At which biaxial strain in the (0001) plane does the effective electron mass of Sc2GeSb2Se7 (P-3m1) come to 0.261 mₑ, within 0.003 mₑ? Calculations with LDA in CP2K answer this. Structures were not relaxed with the method used here but earlier, with rev-vdW-DF2. The settings that can be run are -1.5, 0, +0.75 and +1.5 %, and nothing in between.

The search begins at 0 %, which gives 0.267 mₑ.

The value is too high. One run alone does not tell the direction, so we try −1.5 % next and get 0.788 mₑ.

The direction has to be reversed, so the next run is at +0.75 %, which yields 0.254 mₑ.

No setting meets the tolerance. The target of 0.261 mₑ lies between the results for 0 % and +0.75 %, two neighbouring settings, but neither is close enough. The closer one is 0 %, with 0.267 mₑ. A straight line between the two results reaches 0.261 mₑ at about +0.35 %.